### Matching a wanted elastic constant C13 within crystals of space group P4/mmm

This section looks for an elastic constant C13 of 115 GPa, within 4 GPa, among 10 crystals of space group P4/mmm. We compute the elastic constant C13 of each candidate separately, with PBE in VASP 6.6.1.

Earlier calculations provide the mean nearest-neighbour distance for each candidate, as listed in the table.

```
candidate	mean nearest-neighbour distance (Å)
SrLi4Te2Br2	2.8037
SrLi4Se2Br2	2.6446
CsRbAu2	3.6777
CsNaAu2	3.2019
Li5InP	2.6206
Sr2HfPbO6	2.2539
HfAl2PbO6	1.9980
CuRe	2.5815
SrLi4S2Br2	2.5580
MgSnS2	2.7908
```

The choice follows a trend seen in earlier results for crystals of space group P4/mmm. Those with a larger mean nearest-neighbour distance mostly have a lower elastic constant C13. For CsRbAu2, the first candidate, the elastic constant C13 is 7 GPa. The result is too low. We turn to a smaller mean nearest-neighbour distance and choose MgSnS2 (2.7908 Å). It yields 23 GPa. Since the result is too low, HfAl2PbO6 comes next. Its mean nearest-neighbour distance of 1.9980 Å is smaller. The calculation gives 115 GPa. This meets the target of 115 GPa, so the search ends here.